For MgZn5O6 (Cm), the strain normal to the plane should reach -1.50 %, within 0.20 %. The task is to find the biaxial strain in the (001) plane at which this happens. Each run is a rigid-ion Morse calculation in LAMMPS. The set of possible settings is -1.6, -0.8, +0.8 and +1.6 %, and no others can be run.

At +1.6 %, the first run gives -1.96 %.

So far the result is too low. Since a crystal that is stretched in a plane usually gets thinner across it, the next setting should be -0.8 %. The run with -0.8 % gives 0.94 %.

The runs at -0.8 % and +1.6 % enclose the target. The setting +0.8 % lies between them. There the result is -0.97 %.

The settings +0.8 % and +1.6 % are neighbours. The target of -1.50 % lies between their results. Neither result is within the tolerance. The closest one is +1.6 %, with -1.96 %. A straight line between the two results reaches the target at about +1.23 %.